Our goal is a crystal with a longitudinal speed of sound of 6.142 km/s, allowing 0.100 km/s either way. There are 14 crystals of space group P3 to choose from, and each calculation, done with MACE-MPA-0 in MACE 0.3.16, covers one of them. For every candidate the mean atomic mass is already known. Here it is:

| candidate | mean atomic mass (u) |
|---|---|
| Ta2MoN3 | 83.31 |
| BaLi2MgAsPO8 | 29.24 |
| Hf3Ru3BiAs2 | 133.06 |
| Si9Sn2C | 41.85 |
| Ba3Zn3AsPTeO14 | 46.33 |
| Si9SnC2 | 32.96 |
| Pd6SiGe2 | 90.21 |
| Ta4NbVN6 | 79.31 |
| Na2SnBiAsS6 | 58.27 |
| Ta3Nb2VN6 | 71.97 |
| Ta2Nb3VN6 | 64.63 |
| SrLi2MgAsPO8 | 25.69 |
| Tl2SnBiAsS6 | 91.25 |
| Ta2VN3 | 75.81 |

For crystals of space group P3, earlier results show the mean atomic mass and the longitudinal speed of sound mostly moving in opposite directions, so a higher mean atomic mass suggests a lower longitudinal speed of sound. That guides our choice. Our first calculation is for Na2SnBiAsS6, and it gives a longitudinal speed of sound of 3.182 km/s. This is too low, so a crystal with a lower mean atomic mass is chosen next: BaLi2MgAsPO8, with a mean atomic mass of 29.24 u. It gives 6.116 km/s. This crystal fits the target, and the search is done.